Which of 10 crystals that contain silicon has a minimum direct gap of 3.478 eV, within 0.200 eV? To answer this, the minimum direct gap is computed with PBEsol0, using VASP, for one candidate at a time. Structural relaxation was done separately, with r2SCAN, before the properties were calculated.

The mean atomic mass of each candidate is already known and is listed in the table below.

| candidate | structure | mean atomic mass (u) |
|---|---|---|
| TiSi3O8 | Cmmm | 21.68 |
| SiGeSn2Se4S4 | C2 | 65.19 |
| TiSiC2 | P3m1 | 24.99 |
| SiO2 | I-42d | 20.03 |
| SiO2 | C222_1 | 20.03 |
| SnSiO4 | P312 | 35.13 |
| TiSiO4 | P2 | 23.32 |
| Si3GeO8 | Cmmm | 23.74 |
| SiO2 | P3_221 | 20.03 |
| Si3SnO8 | Cmmm | 27.58 |

Among crystals that contain silicon, a higher mean atomic mass has mostly gone with a smaller minimum direct gap in earlier results, and the search makes use of this.

The search begins with SiO2 (C222_1), and the calculation gives 8.235 eV. Since the result is above the target, a crystal with a higher mean atomic mass is chosen next. This is SnSiO4, whose mean atomic mass is 35.13 u, and its result is 4.504 eV. The result lies above the target, so the search turns to SiGeSn2Se4S4, whose mean atomic mass of 65.19 u is higher. Its calculated value is 3.490 eV. Since this result is within the tolerance of the target value, the search among the candidates is complete.